## Screening crystals that contain tellurium by bulk modulus

The question was which of 13 crystals that contain tellurium reaches a bulk modulus of 44 GPa within 1 GPa, and we answered it by calculating one candidate at a time with LDA in VASP 6.6.1. For each candidate the mean nearest-neighbour distance is already known from earlier calculations:

| candidate | mean nearest-neighbour distance (Å) |
|---|---|
| LiAlTe2 (R-3m) | 2.8155 |
| Hg2TeSe (P3m1) | 2.6775 |
| CaTe (rock salt) | 3.1107 |
| Na2Cd3Te4 (P-43m) | 2.8585 |
| Hg3TeS2 (P3m1) | 2.5646 |
| Li2TeO3 (Cc) | 1.9101 |
| Zn3Te2Se (P3m1) | 2.5068 |
| Li2Te (antifluorite) | 2.7590 |
| K2Te (antifluorite) | 3.4382 |
| Tl2TeCl6 (Fm-3m) | 2.7231 |
| Cd4TeSe2S (Pm) | 2.5809 |
| Pb3TeSeS (P3m1) | 3.0058 |
| Li5GaTeN2 (P4/mmm) | 2.0666 |

For crystals that contain tellurium, earlier results show a lower bulk modulus mostly where the mean nearest-neighbour distance is larger, so this trend guides the search.

We started with Cd4TeSe2S, which gives 57 GPa.

The result exceeds the target, so the next choice was Pb3TeSeS, with its larger mean nearest-neighbour distance of 3.0058 Å. It gives 56 GPa.

This is too high, so we turned to a crystal with a larger mean nearest-neighbour distance: K2Te, whose mean nearest-neighbour distance is 3.4382 Å, gives 17 GPa.

A straight line through the last two results puts the target at a mean nearest-neighbour distance of about 3.1388 Å. Of the remaining candidates, CaTe (3.1107 Å) comes nearest, and it gives 44 GPa.

This is within the tolerance, so the crystal sought has been found after four runs.